# Identification of a crystal of prescribed formation energy among crystals that contain gallium

The task is to find, among 12 crystals that contain gallium, one whose formation energy equals -2.548 eV/atom within 0.090 eV/atom. Each candidate is calculated in turn with VASP at the LDA level.

Earlier calculations have given the volume per atom for every candidate. These values are collected below.

| candidate | structure | volume per atom (Å³) |
|---|---|---|
| AlGa3O6 | R3 | 9.185 |
| CsGaCuAs2 | P-4m2 | 26.243 |
| YGa2N3 | P2_1/m | 12.424 |
| GaInSe2 | I4/mcm | 23.649 |
| Sc3Ga3In2 | P-6m2 | 19.832 |
| Ga2TeSe | P-3m1 | 26.163 |
| Ga3AlN4 | Cm | 10.890 |
| GaAgTe2 | P3m1 | 29.515 |
| GaMoO4 | Cmmm | 10.187 |
| Ga2In3As2P3 | Imm2 | 23.638 |
| AlGaIn2Sb3As | Pm | 29.355 |
| LiGa2Au | Heusler | 15.078 |

In earlier results for crystals that contain gallium, the volume per atom and the formation energy mostly rise together: a larger volume per atom is accompanied by a higher formation energy. The choice of candidates follows this trend.

Starting with Ga2In3As2P3, the result is -0.248 eV/atom. The value exceeds the target. Next, AlGa3O6 is chosen for its smaller volume per atom (9.185 Å³), and -2.554 eV/atom is obtained. This crystal is accordingly taken as the one that was looked for, and no further crystals are examined.